**Finding the strain along [110] under uniaxial stress that gives ScPO4 (I4_1/amd) a target uniaxial stress**

Calculations with PET-OMat-S in UPET 0.3.1 are used to find the strain along [110] under uniaxial stress at which ScPO4 (I4_1/amd) has a uniaxial stress of -1.507 GPa, within 0.200 GPa. Runs are available only at the following settings: -1.5, -0.75, +0.75 and +1.5 %.

The search starts at +1.5 %, where the result is 1.563 GPa. It is known that more stretching needs more tensile stress. As the value so far is too high, -0.75 % is the appropriate next setting. It yields -0.800 GPa. The last two runs define a straight line that meets the target at about -1.42 %. The nearest possible setting, -1.5 %, yields -1.607 GPa. With this result inside the tolerance, the workflow finishes after three runs.